## Finding the right minimum direct gap among crystals that contain oxygen

The aim here is to find, among 9 crystals that contain oxygen, one with a minimum direct gap of 0.84 eV to within 0.09 eV. Each candidate is calculated in turn using PBEsol in VASP 6.6.1.

The formation energy of every candidate is already known from earlier calculations. The table below collects these values.

```
candidate	structure	formation energy (eV/atom)
CaSc2TiO6	Imm2	-3.3242
Na8Ti3SnO12	C2	-2.3092
MgZn3O4	I-42m	-1.7892
NaNb2HO6	R3	-2.2499
Zn2SeO	P-4m2	-0.9560
NaHgAs3O6	R3	-1.1329
La2YSc3O9	P3m1	-3.4491
Zn3Al2O6	R3m	-2.1687
BaGa2Si2O8	P-3	-2.6230
```

The choice is guided by earlier results for crystals that contain oxygen: those whose formation energy is higher mostly have a minimum direct gap that is smaller. First up is BaGa2Si2O8, which gives 4.30 eV. Too high, so a higher formation energy is called for. The next choice is NaHgAs3O6, at -1.1329 eV/atom, and it yields 1.79 eV. The last result is too high, which points to a crystal with a higher formation energy. For Zn2SeO, with -0.9560 eV/atom, we get 0.38 eV. Taken together, the results and the rule behind the search suggest that the wanted crystal has a formation energy somewhere between -1.1329 eV/atom and -0.9560 eV/atom. Among the candidates not yet tried, there is none in that range, and so the search closes without a match. Of everything computed, Zn2SeO's 0.38 eV came nearest.